The question addressed is which thickness of a film with (110) faces gives HfSiO4 (I4_1/amd) an electron affinity of 3.506 eV to within 0.030 eV. The answer comes from a series of PBE calculations in VASP. These calculations start from structures relaxed in a preceding step with PBEsol. Runs are possible only at the following settings: 4.7, 7, 9.3 and 11.6 Å.

The initial run is made at 4.7 Å and returns 3.795 eV. With the starting setting at the edge of what is available and its result above the target, the search can only proceed in one direction. It moves to 9.3 Å, where the calculation returns 3.366 eV. The target lies between the results at 4.7 Å and 9.3 Å, so the next run is at 7 Å, between the two. It gives 3.526 eV. Since the result falls inside the tolerance, the search is complete after three runs.